The task is to find, among 13 crystals that contain selenium, one with a transverse speed of sound of 2.757 km/s to within 0.040 km/s. I run Stillinger-Weber in LAMMPS 22 Jul 2025 for one candidate after another. The table below lists the mean atomic mass of each candidate, which is already known.

| candidate | structure | mean atomic mass (u) |
|---|---|---|
| Hg5SeS4 | Cm | 121 |
| Zn3CdTe2Se2 | Fmm2 | 90 |
| Zn6TeSe3S2 | C2 | 68 |
| Zn3CdTe2Se2 | Pm | 90 |
| Zn6TeSe5 | P3m1 | 76 |
| Hg4Te3Se | I-42m | 158 |
| Zn5CdTe3Se3 | P3m1 | 88 |
| CdHg3TeSeS2 | Amm2 | 123 |
| Cd2SeS | I-42d | 84 |
| ZnCd3Te2Se2 | P3m1 | 102 |
| Hg5Se2S3 | I-4m2 | 126 |
| Hg6TeSe3S2 | Pm | 136 |
| Zn3Cd3Se2S4 | P3m1 | 68 |

The choice follows what earlier results show for crystals that contain selenium, namely that the transverse speed of sound tends to fall as the mean atomic mass rises.

1. I start with Hg4Te3Se, which gives 1.371 km/s.
2. Since this falls short, the next candidate should have a lower mean atomic mass. I choose Zn3Cd3Se2S4, at 68 u, and get 2.743 km/s.

This crystal meets the target, and I end the search.